**Which of the crystals that contain arsenic reaches a chosen band gap**

The task is to find, among 10 crystals that contain arsenic, a crystal with a band gap of 1.18 eV within 0.05 eV. We use PBE in Elk 10.4.9 and treat the candidates one by one.

The following table lists the mean atomic mass of each candidate, which is known beforehand.

```
candidate     structure  mean atomic mass (u)
AlGaSbAs           P3m1                 73.35
AlCuPbAs2          Pmmm                 89.51
SnAsF      half-Heusler                 70.88
Al2InAs2P          Imm2                 58.27
GaAs           wurtzite                 72.32
TiAs          rock salt                 61.39
BAs            wurtzite                 42.87
Mg2AsBr            R-3m                 50.86
Ca3AsN            Pm-3m                 41.83
SrCr2As2         I4/mmm                 68.29
```

The choice of the next candidate follows a trend seen in earlier results for crystals that contain arsenic: a higher mean atomic mass mostly comes with a smaller band gap. A first calculation, for AlGaSbAs, returns 0.15 eV. Too low a value calls for a lower mean atomic mass. With 42.87 u, BAs fits, and its calculation yields 1.16 eV. This crystal matches the target 1.18 eV and ends the search after two runs.